At which pressure does the Poisson's ratio of La2SO2 (P-3m1) come to 0.3014, within 0.0030? Runs with PBEsol in VASP were made to find out. Only the settings 0, 4, 8 and 16 GPa were available for the runs.

The first run, at 8 GPa, gave 0.3162. The result exceeded the target, but a single run gave no direction. A second run at 4 GPa gave 0.3029. The result fell within the tolerance, and no further runs were needed.